**Pressure as a means of setting the density of NaI (rock salt)**

The aim is to find the pressure at which NaI (rock salt) has a density of 3.81 g/cm³, to within 0.04 g/cm³. Calculations were carried out with SevenNet-0 in SevenNet. The available settings are limited to 0, 1, 2, 3 and 4 GPa.

A first calculation at 2 GPa gives a value of 4.03 g/cm³. The result up to this point is too high. Given that pressure raises the density, the setting 0 GPa is taken next, and it gives 3.60 g/cm³. Fitting a straight line to the two most recent points suggests about 1.0 GPa. The closest setting that can be used is 1 GPa, where the result is 3.83 g/cm³. This result is close enough to the target, within the stated tolerance, and the search ends at this point.